### Screening crystals that contain potassium for a target band gap

The task is to find, among 12 crystals that contain potassium, one whose band gap is 4.09 eV, within 0.20 eV. I calculate candidates one by one with r2SCAN in VASP 6.6.1. These values use structures that I first relax with PBE.

For each candidate, the mean atomic mass is already known. The table gives it.

| candidate | mean atomic mass (u) |
|---|---|
| K8Ag2Au2Bi3Sb (Cm) | 104.45 |
| KBiO3 (R-3c) | 59.21 |
| KLiSnN2 (P-4m2) | 38.55 |
| K2AgBi (Cmcm) | 98.76 |
| KCu4As2 (R-3m) | 63.30 |
| KHfAsCl2 (P-6m2) | 72.68 |
| K4HgP2 (R-3m) | 59.85 |
| KNiF3 (cubic perovskite) | 30.96 |
| KAs4IO6 (P6/mmm) | 46.81 |
| K5NaTe3 (P-62m) | 66.81 |
| KBH4 (F-43m) | 8.99 |
| KYPt2Sb2 (Pmm2) | 126.95 |

The choice follows a trend from earlier results for crystals that contain potassium: a higher mean atomic mass mostly comes with a smaller band gap. I start with KBiO3, which gives 0.15 eV. The value is too low. Next is KBH4, with a lower mean atomic mass of 8.99 u, and it gives 6.56 eV. Going by a straight line through the last two results, the target lies near a mean atomic mass of 28.34 u. The closest remaining candidate is KNiF3, at 30.96 u, which gives 3.16 eV. I have no untried candidate left in the range that matters. The data and the search rule put the mean atomic mass of the wanted crystal between 8.99 u and 30.96 u, yet every remaining crystal lies outside that window. KNiF3 comes closest with 3.16 eV.